Calculations with r2SCAN in VASP are used to find the biaxial strain in the (001) plane at which ZrO2 (Pca2_1) has a minimum direct gap of 4.498 eV. A deviation of up to 0.004 eV is accepted. Runs can only be done at -2, -1, 0, +1 and +2 %.

At +2 %, the first value is 4.522 eV.

An end setting was tried first, and the value it gave lies above the target. The remaining candidates are therefore all on one side. 0 % is next and yields 4.498 eV. That meets the target within the tolerance, so the search finishes with two runs.